Calculations with PBEsol in GPAW 26.7.0 are used to find, among 14 films that contain nitrogen, a crystal whose band gap equals 1.84 eV to within 0.10 eV. Only one candidate is calculated at a time. The candidates are listed below together with their mean nearest-neighbour distance, taken from earlier calculations.

```
candidate	crystal structure	film	mean nearest-neighbour distance (Å)
YNbSN2(11-20)	P-6m2	5.5 Å	2.101
AlN(110)	rock salt	21.5 Å	1.996
Al5P3N2(110)	–	10 Å, N at the surface	2.112
AlBN2(11-20)	R3m	8.5 Å	1.595
InN(001)	rock salt	4.7 Å	2.290
Si2CN4(100)	Aea2	13.8 Å	1.490
TiMoN2(10-10)	P-3m1	9.8 Å	2.077
CdGeN2(11-20)	P3m1	6.6 Å	1.908
Sc2TaN3(110)	–	10 Å, Ta at the surface	2.137
Sc3Ti2N5(001)	–	11 Å, Ti at the surface	2.085
TaNb2CN2(110)	I4mm	8.8 Å	2.143
MgGeN2(11-20)	P3m1	8.0 Å	1.867
CrN(110)	rock salt	4.3 Å	1.985
NbAlN2(11-20)	R-3m	8.7 Å	2.003
```

For films that contain nitrogen, a larger mean nearest-neighbour distance has been found in earlier results to go mostly with a smaller band gap, and the selection was guided accordingly.

The search is started with TiMoN2(10-10), which gives 0.00 eV. Since the value is too low, the search moves to a smaller mean nearest-neighbour distance. For AlBN2(11-20), with 1.595 Å, 2.41 eV is obtained. A crystal with a larger mean nearest-neighbour distance is required because the result lies above the target. MgGeN2(11-20), with a mean nearest-neighbour distance of 1.867 Å, is calculated next and gives 0.78 eV. No further candidate was identified. On the basis of the calculated values and the rule applied throughout the search, a mean nearest-neighbour distance between 1.595 Å and 1.867 Å would be required, and no untried crystal lies in this range. The closest value obtained was 2.41 eV, for AlBN2(11-20).